Step by step: screening crystals of space group P-3m1 for their density

Here we search 12 crystals of space group P-3m1 for one with a density of 7.45 g/cm³, with a tolerance of 0.30 g/cm³. Each step is a revTPSS calculation in VASP for a single candidate.

The table below gives the mean atomic mass of each candidate, which we know beforehand.

```
candidate  mean atomic mass (u)
TiMoN2                    42.96
MnFe2Ni9                  57.91
LiTiTe2                   77.50
ZrTa5C6                   89.00
Sn3Te2S                  107.23
TaNbN2                    75.47
VMoN2                     43.73
Sc2InN3                   41.13
HfTi2C3                   51.71
Sc2AlN3                   26.49
Sc2GaN3                   33.61
YAl2Ge2                   57.63
```

Among crystals of space group P-3m1, earlier results show that the density is mostly higher when the mean atomic mass is higher. This guides our choice of candidate.

1. The first candidate is ZrTa5C6, and its density comes out as 13.06 g/cm³.
2. To bring the value down toward the target, we try TiMoN2, with a lower mean atomic mass of 42.96 u. The result is 7.27 g/cm³.

After two runs, we have our answer: TiMoN2, with 7.27 g/cm³, meets the target of 7.45 g/cm³.